**Target effective hole mass for H11C16N3 (P-1): search over pressure**

Goal: an effective hole mass of 1.65 mₑ for H11C16N3 (P-1), within 0.03 mₑ, by varying the pressure. All runs use r2SCAN in VASP. The structures were relaxed beforehand with HSE06+D3. The available settings are 1, 2, 3 and 4 GPa. Runs at other settings are not possible.

A first run at 1 GPa yields 2.07 mₑ. The first run used an end of the available range and gave a value above the target. Only settings on one side remain, so 3 GPa is run next. It gives 1.66 mₑ. The result lies within the tolerance of the target, and the search stops after two runs.